## Finding a wanted effective hole mass among crystals that contain gold

This search asks which of 8 crystals that contain gold has an effective hole mass of 1.67 mₑ to within 0.06 mₑ. Candidates are calculated one by one with PBEsol, using Quantum ESPRESSO 7.5.

For each candidate the minimum direct gap is already known from earlier calculations:

| candidate | structure | minimum direct gap (eV) |
|---|---|---|
| Cs2AgAuCl6 | I4/mmm | 0.53 |
| Ba2AuP | Heusler | 0.75 |
| ScAuS2 | R-3m | 1.75 |
| Au8SO3 | P-42m | 0.39 |
| AuAsP2Se7 | C2 | 0.69 |
| AgAu3Bi4O8 | Imm2 | 1.36 |
| AgAuS | Cmcm | 0.34 |
| K6InAuS4 | R-3 | 0.85 |

Earlier results for crystals that contain gold show that those with a larger minimum direct gap mostly have a larger effective hole mass. This guides the choice of candidates.

Our first choice is Cs2AgAuCl6, with a result of 0.32 mₑ.

This is too low, so we go to a crystal with a larger minimum direct gap: AgAu3Bi4O8, whose minimum direct gap is 1.36 eV. It gives 1.65 mₑ.

The search ends here, since this crystal is the one sought.